This search determines the share of S replaced by Te that brings the refractive index at 193 nm of Cu2HgGeS4 (I-42m) to 1.757, within 0.030. Calculations use r2SCAN and are performed in VASP. Runs are available only at the following settings: 0, 25, 50, 75 and 100 %.

Run 1, at 50 %: 1.934.

Since the value exceeds the target and a single point gives no slope, a run at 75 % follows. Result: 1.771.

The tolerance is met. No further runs are made.